**Cd2Co3Cu3N2 (P-4m2): determination of the biaxial strain in the (001) plane that yields a target volume per atom**

It is to be determined at which biaxial strain in the (001) plane the volume per atom of Cd2Co3Cu3N2 (P-4m2) reaches 12.02 Å³, within 0.02 Å³. This is answered by calculations with PBE in VASP 6.6.1. Only the settings 0, +0.8, +1.6 and +2.4 % are available for runs.

The search is started at 0 %, where 11.94 Å³ is found. So far the result is too low. It is known that stretching a crystal usually gives it more volume. The search is therefore moved to +1.6 %, and 12.14 Å³ is obtained. The last two runs are joined by a straight line, which meets the target at roughly +0.64 %. A run at +0.8 %, the nearest available setting, yields 12.03 Å³. This is within the tolerance around the target of 12.02 Å³, and the search is ended after three runs.

For reference, all runs are tabulated below in order of execution.

```
strain (%)	volume per atom (Å³)
0	11.94
1.6	12.14
0.8	12.03
```